### Using the strain along [010] under uniaxial stress to bring the volume per atom of Sc5InN6 (P2/m) to a chosen value

We wanted to find the strain along [010] under uniaxial stress at which Sc5InN6 (P2/m) had a volume per atom of 11.670 Å³, give or take 0.010 Å³. For that we ran PBE in the unnamed code. Only the settings -2, -1, 0, +1 and +2 % are admissible for the calculations.

To begin with we ran at 0 %, and the result was 11.742 Å³. At this point the value was too high. We knew that stretching a crystal usually gives it more volume, so we moved to -2 %, which gave 11.602 Å³. We drew a straight line through the last two points, which hit the target near -1.0 %. We ran at -1 %, the closest setting we had, and got 11.672 Å³. That was within the tolerance, so we stopped there.